The aim is to identify which of 12 crystals that contain aluminium has a minimum direct gap of 2.19 eV, within 0.10 eV. The minimum direct gap is calculated for one candidate at a time, using MN12-SX in VASP. The atomic positions and cell parameters were fixed at the result of a preceding relaxation with r2SCAN.

The table below gives the known mean atomic mass of every candidate.

```
candidate      structure  mean atomic mass (u)
AlPO4                I-4                    20
AlPS4                I-4                    31
AlGaSe2           I4/mcm                    64
SrAl2C2            P-3m1                    33
AlGaCu2Se2S2          C2                    56
Sc2AlInN4           P4mm                    36
Al2Ga2InP5          Imm2                    46
AlGaCu2Te2Se2         C2                    80
AlAgO2              R-3m                    42
CaAl2C2            P-3m1                    24
Al2Ga2InAs5         Imm2                    68
AlGaTe2           I4/mcm                    88
```

In earlier results for crystals that contain aluminium, those with a higher mean atomic mass have mostly shown a smaller minimum direct gap. The search makes use of this relation when selecting candidates.

1. For Al2Ga2InAs5, the first crystal considered, the calculation gives 1.37 eV.
2. Being below the target, this result points to a crystal with a lower mean atomic mass. AlGaCu2Se2S2, whose mean atomic mass is 56 u, gives 2.25 eV.

With this result the search is complete after two runs. The crystal matches 2.19 eV within the tolerance.